My aim was to find a crystal among 11 crystals of three elements with an effective hole mass of 1.02 mₑ, allowing a deviation of 0.03 mₑ. Each candidate was calculated separately with PBEsol+D3(BJ) in SIESTA 5.4.2. The following table shows the band gap of the candidates, as known from earlier calculations.

```
candidate	band gap (eV)
Zn5Se2S3 (R3m)	1.82
KLaTe2 (R-3m)	1.33
CaMgS2 (P4/mmm)	2.16
Cd4HgSe5 (I-4m2)	0.34
Zn7Se3S4 (R3m)	1.68
LiCuS (half-Heusler)	1.22
ZnHgS2 (Cm)	0.71
KLaS2 (R-3m)	2.34
CdCO3 (R-3c)	2.89
Mg2SeS (R-3m)	2.00
Ga5As2P3 (R3m)	1.23
```

I chose the next candidate based on earlier results for crystals of three elements, where a larger band gap usually comes with a larger effective hole mass.

My first calculation was for CaMgS2, with a result of 0.43 mₑ. To bring the result up, I went to CdCO3, which has a larger band gap (2.89 eV). Its result was 1.62 mₑ. The straight line through the two most recent results meets the target at a band gap of about 2.52 eV. The nearest candidate still left was KLaS2 (2.34 eV), which gave 0.70 mₑ. In the end, the search gave no crystal in the range I needed. My results and the search rule placed the wanted band gap between 2.34 eV and 2.89 eV, and none of the candidates still open to me has a value there. The nearest result I obtained belongs to KLaS2, with 0.70 mₑ.